## Dependence of the Fermi velocity of YNbCS (R3m) on pressure

A target Fermi velocity of 3.51 ×10⁵ m/s for YNbCS (R3m), within 0.01 ×10⁵ m/s, is approached by varying the pressure, with each run computed using PBEsol in GPAW. Calculations were restricted to 0, 1.5, 3 and 6 GPa.

At 0 GPa, a value of 3.44 ×10⁵ m/s is obtained.

The value from the first run at an extreme setting was found to be too low, which left settings on one side only. 1.5 GPa was taken next and gave 3.50 ×10⁵ m/s. The target of 3.51 ×10⁵ m/s is thus met within the tolerance, and no further runs were required.